For CoRe6Mo (P-6m2), the question is which biaxial strain in the (11-20) plane gives a mean nearest-neighbour distance of 2.7013 Å within 0.0010 Å. It is answered with MACE-MPA-0 calculations, run in MACE. Runs are possible at 0, +1, +2 and +3 %, and not at any setting in between.

The first run, at 0 %, gives 2.7048 Å. The first run used a setting at one end of the available range, and its result was too high. Only settings on one side of it remain, so the next run uses +1 %, which gives 2.7015 Å. This is within the tolerance of the target, so the search ends after two runs.